Searching among crystals of space group R-3 for a wanted mean nearest-neighbour distance

In this part I wanted to find out which of 13 crystals of space group R-3 has a mean nearest-neighbour distance of 2.11 Å, within 0.03 Å. I calculated the mean nearest-neighbour distance for one candidate at a time with PBE in VASP 6.6.1.

Before calculating anything, I listed the known mean atomic mass of every candidate.

| candidate | mean atomic mass (u) |
|---|---|
| MgOsO3 | 52.5 |
| ScGaIn2O6 | 44.0 |
| TiSn3O8 | 44.3 |
| CrFeO3 | 31.2 |
| Ga7CCl12 | 46.3 |
| LiNiPO4 | 22.9 |
| Mn3SeO6 | 34.0 |
| SrSnB2O6 | 32.4 |
| La2TiRuO6 | 52.3 |
| LuScO3 | 53.6 |
| CaPtB2O6 | 35.3 |
| MnCoC2O6 | 23.4 |
| Cs2SnH6O6 | 32.4 |

Earlier results for crystals of space group R-3 show that those with a higher mean atomic mass mostly have a larger mean nearest-neighbour distance. I used this to guide my choice.

1. The first candidate I calculated was LiNiPO4, and its mean nearest-neighbour distance came out as 1.66 Å.
2. Since the result was below the target, I moved to a higher mean atomic mass and tried CaPtB2O6 (35.3 u), which gave 1.55 Å.
3. Against my expectation, CaPtB2O6 moved the result away from the target. So other things besides the mean atomic mass must play a role, and I carried on. To bring the result up, I went to LuScO3, which has a higher mean atomic mass (53.6 u). Its result was 2.11 Å.

This crystal is the one I was looking for, so the search ended there.